For Zr2VWSe8 (single layer), I searched for the biaxial strain in its plane that gives a density of states near the Fermi level of 0.62 states/eV per atom within 0.01 states/eV per atom, using calculations with PBE in SIESTA. The atomic positions and cell shapes come from a relaxation that I had done before with PBEsol. My calculations are limited to the settings 0, +1.2, +2.4 and +3.6 %.

For a starting point I chose 0 %. This gave 0.56 states/eV per atom. Since I had started at one end of the range and the result was too low, I could only move in one direction. I chose +1.2 % next, and it gave 0.59 states/eV per atom. A straight line through the last two runs reaches the target at about +2.4 %. The nearest setting I could use was +2.4 %, and it gave 0.62 states/eV per atom. That is close enough to the target of 0.62 states/eV per atom, and the search ended after three runs.